For PbSe (rock salt), we vary the volume per atom until the band gap matches 1.18 eV within 0.01 eV. All runs use B3LYP in the unnamed plane-wave code. The available settings are limited to 27.524, 28.097, 28.713, 29.244, 29.818 and 30.391 Å³.

The first run, at 28.097 Å³, gives 1.15 eV. Since one run alone does not reveal the direction and the value is too low, we try 29.818 Å³ next and obtain 1.35 eV.

The runs at 28.097 Å³ and 29.818 Å³ fall on either side of the target. We choose 29.244 Å³, between them, and find 1.29 eV. Between 28.097 Å³ and 29.244 Å³, where the target lies, we try 28.713 Å³ and obtain 1.18 eV. This value is within the tolerance, which ends the search.